The task is to find which of 11 crystals that contain aluminium has a band gap of 1.2 eV, within 0.1 eV. The band gap is calculated for one candidate at a time with PBEsol+D3 in SIESTA. The crystal structures were relaxed beforehand with PBE, a different method from the one used for these values. The following table gives the known mean atomic mass of each candidate.

```
candidate           mean atomic mass (u)
AlGa2InSb4 (Pmm2)                  96.04
Al6As5P (Cm)                       47.29
Al6P5N (P31m)                      27.56
AlB5P5N (P31m)                     20.83
Al5BN6 (P1)                        19.15
AlGa2AsP2 (P3m1)                   50.55
Al2In4As5P (P1)                    76.57
AlGa3O6 (Cm)                       33.21
Al2Ga2P3N (Fmm2)                   37.54
Al5InAs5P (Cm)                     54.61
AlSb (zinc blende)                 74.37
```

For crystals that contain aluminium, earlier results suggest that the band gap is mostly smaller when the mean atomic mass is higher. The choice of candidates follows this trend.

The first candidate is AlGa3O6, and its band gap comes out as 2.3 eV. Too high, so we choose a higher mean atomic mass. The next candidate is Al5InAs5P (54.61 u), which gives 1.4 eV. The result is above the target. We move to a crystal with a higher mean atomic mass, AlSb at 74.37 u, and obtain 1.2 eV. Since this matches 1.2 eV within the tolerance, the search ends with this crystal.